We look for the pressure that brings the lattice parameter a of LiPN2 (I-42d) to 4.4533 Å (tolerance 0.0100 Å), calculating with PET-OMat-S in UPET 0.3.1. Keep in mind that runs are restricted to 0, 5, 10, 15 and 20 GPa.

We start at 20 GPa and get 4.3738 Å. The value so far is too low. Since pressure usually shortens the lattice parameters, the next setting to try is 10 GPa. It gives 4.4563 Å. That is within the tolerance, so the search stops here. An interpolation between the runs suggests that 4.4533 Å is hit exactly at about 10.36 GPa.